## A target ionisation energy among films that contain boron

The runs below search 13 films that contain boron for one with an ionisation energy of 5.248 eV, within 0.080 eV. Candidates are taken in turn, and each is calculated with PBE in VASP 6.6.1. Earlier calculations supply the band gap of the candidates, and the table below gathers these values.

| candidate | crystal structure | film | band gap (eV) |
|---|---|---|---|
| Al2B5N7(110) | – | 9 Å, Al at the surface | 0.2 |
| AlGa3BP5(100) | – | 9 Å, B at the surface | 0.9 |
| InBBiAs(11-20) | R3m | 8.3 Å | 0.4 |
| AlGaB2N4(11-20) | P3m1 | 4.3 Å | 1.5 |
| Al2GaB3P3N3(10-10) | P31m | 4.8 Å | 1.5 |
| B2SbP(11-20) | P3m1 | 8.7 Å | 0.4 |
| B2SbAs(11-20) | R3m | 3.6 Å | 1.1 |
| BN(110) | zinc blende | 3.8 Å | 0.5 |
| LiBC5(010) | – | 12 Å, C at the surface | 0.3 |
| BAsO4(100) | I-4 | 6.9 Å | 3.3 |
| KBH4(110) | F-43m | 7.1 Å | 5.0 |
| GaBPN(11-20) | R3m | 4.8 Å | 0.5 |
| Al2BN3(100) | Cmc2_1 | 4.5 Å | 1.7 |

In earlier results for films that contain boron, a higher ionisation energy mostly appears together with a larger band gap, and the search used this relation to decide which candidates to calculate.

A first calculation, for Al2B5N7(110), returns 2.790 eV. Being below the target, this calls for a larger band gap. The next candidate is therefore KBH4(110), whose band gap of 5.0 eV leads to 6.339 eV. According to a linear estimate based on the last two results, a band gap of about 3.5 eV should meet the target. Of the remaining candidates, BAsO4(100) lies closest at 3.3 eV, and the calculation returns 7.035 eV. The result for BAsO4(100) moved away from the target, against the rule of thumb, which shows that the band gap is not all that matters. The search continues from here. Since the value lies above the target, the search moves to a smaller band gap and takes AlGa3BP5(100) (0.9 eV), which yields 5.480 eV. Since the value lies above the target, the search moves to a smaller band gap and takes BN(110) (0.5 eV), which yields 6.227 eV. With BN(110), the result moved the wrong way despite the rule of thumb, so other factors besides the band gap play a part. The search is continued. To bring the value down, the search turns to LiBC5(010), which has a smaller band gap of 0.3 eV. Its result is 5.218 eV. This crystal is therefore the one the search was looking for, found after six runs.